Which strain along [110] under uniaxial stress gives AlAs (zinc blende) a mean nearest-neighbour distance of 2.4359 Å, within 0.0010 Å? We address this with PBEsol calculations in VASP. Calculations are available only at -3.6, -2.4, -1.2 and 0 %.

The initial setting is 0 %. It yields 2.4600 Å. The result to date is too high. The next step follows from the fact that stretching a crystal usually moves its atoms apart. Setting -2.4 % gives 2.4434 Å. Fitting a straight line to the last two points gives roughly -3.5 %. The nearest setting we can use is -3.6 %. It returns 2.4356 Å. This is within the tolerance, so no further run is needed.